### Tuning the band gap of SnSe2 (single layer) by varying the share of Se replaced by S

The question was at which share of Se replaced by S SnSe2 (single layer) would have a band gap of 2.500 eV, to within 0.050 eV. Calculations with PBE0@PBE in GPAW were used to answer it. The atomic positions and cell shapes came from an earlier relaxation with PBE. The only settings at which runs could be carried out were 0, 37.5, 62.5, 75 and 100 %.

The first run, at 37.5 %, gave 2.180 eV. The value was below the target. Since one run could not show the direction, a second run was made at 75 %, which gave 2.662 eV. The last two runs, joined by a straight line, pointed to about 62 %. Since the nearest available setting was 62.5 %, the run was made there. It gave 2.396 eV. The search ended without a suitable setting. The target of 2.500 eV lay between the results for 62.5 % and 75 %, which are neighbouring settings, but neither result was within the tolerance. The closer one was 62.5 %, with 2.396 eV, and a straight line between the two results reached the target at about 67 %.

The runs were recorded in the table below in the same order as they were made.

```
share replaced (%)  band gap (eV)
37.5                        2.180
75                          2.662
62.5                        2.396
```